Which of 8 crystals that contain beryllium has a band gap of 10.1 eV, within 0.1 eV? I calculate the band gap candidate by candidate with G0W0@PBEsol in VASP. The crystal structures were relaxed beforehand with PBE.

For every candidate I already have the mean atomic mass:

| candidate | structure | mean atomic mass (u) |
|---|---|---|
| BeO | wurtzite | 12.5 |
| NaBeAs | half-Heusler | 35.6 |
| BeS | wurtzite | 20.5 |
| BeS | zinc blende | 20.5 |
| NaBeAs | P6_3/mmc | 35.6 |
| BeSe | zinc blende | 44.0 |
| BeSe | wurtzite | 44.0 |
| BeTe | wurtzite | 68.3 |

I guide the choice by a trend seen in earlier results for crystals that contain beryllium: those with a higher mean atomic mass mostly have a smaller band gap.

1. My first calculation is for BeTe. It gives 3.0 eV.
2. The last value is too low. I continue with BeS (wurtzite), whose mean atomic mass of 20.5 u is lower, and get 5.1 eV.
3. Since the result falls short of the target, I choose BeO, with a lower mean atomic mass of 12.5 u. It yields 10.1 eV.

This is the crystal sought. The search is complete.